This search concerned the share of Si replaced by Ge needed for NaGaSi2O6 (C2/c) to reach a band gap of 3.507 eV, within 0.080 eV. The band gap was calculated with PBEsol, using Quantum ESPRESSO. The calculations were restricted to the settings 0, 25, 50, 75 and 100 %, and no other values were accessible.

The search began at 100 %, which gave 2.859 eV. At the outermost setting the value was too low. This left the settings on one side only, and of these 75 % was taken next. It gave 3.192 eV. A linear estimate from the last two runs put the target at about 51 %, so the next run was made at the nearest available setting, 50 %. It gave 3.551 eV. Since this fell within the tolerance, the search stopped after three runs.